This section follows a search for the strain along [001] under uniaxial stress that gives NaTaO3 (cubic perovskite) a minimum direct gap of 4.263 eV, within 0.001 eV, the minimum direct gap being calculated with G0W0@PBE in VASP. All structures had first been relaxed with PBE, and the present calculations were carried out on these relaxed structures. The search is confined to the settings -3, -1.5, 0, +1.5 and +3 %, since these are the only ones at which a run can be made.

The first run, at 0 %, gives 4.240 eV.
The value so far lies below the target, but one run alone does not reveal the direction in which to move, so a second is made at +3 %, giving 4.112 eV.
As the result has moved away from the target, the search turns back to -1.5 %, on the other side, where the result is 4.260 eV.
The direction was right but the step too small, so the next run is made further on, at -3 %, and gives 4.263 eV.
This meets the target 4.263 eV within the tolerance, which concludes the search after four runs.